**Searching crystals that contain strontium for a chosen formation energy**

The task: find, among 9 crystals that contain strontium, a crystal whose formation energy comes within 0.1000 eV/atom of -3.2875 eV/atom. VASP computes one candidate after the other with PBEsol.

Earlier calculations already give the volume per atom of each candidate, listed below.

```json
[
  {"candidate": "SrInH3", "structure": "cubic perovskite", "volume per atom (Å³)": 14.698},
  {"candidate": "BaSrPt2As2", "structure": "P-3m1", "volume per atom (Å³)": 24.335},
  {"candidate": "Ba2SrTi3O9", "structure": "Pm", "volume per atom (Å³)": 12.390},
  {"candidate": "SrNiCuAs2", "structure": "I-4m2", "volume per atom (Å³)": 17.644},
  {"candidate": "Sr2VInO6", "structure": "Fm-3m", "volume per atom (Å³)": 12.559},
  {"candidate": "SrLi2Ga2", "structure": "I4/mmm", "volume per atom (Å³)": 21.353},
  {"candidate": "Sr2CaMoO6", "structure": "I4/m", "volume per atom (Å³)": 13.605},
  {"candidate": "SrPd5", "structure": "P6/mmm", "volume per atom (Å³)": 18.071},
  {"candidate": "SrTaNiAs2", "structure": "I-4m2", "volume per atom (Å³)": 20.105}
]
```

Earlier data on crystals that contain strontium suggest that the volume per atom and the formation energy rise together: a larger volume per atom mostly comes with a higher formation energy. The choice of candidates follows this.

We begin with Sr2VInO6, which gives -2.5263 eV/atom. To bring the value down, we try Ba2SrTi3O9, with a volume per atom of 12.390 Å³, which is smaller. It returns -3.2681 eV/atom. With that, the search finds its crystal and ends.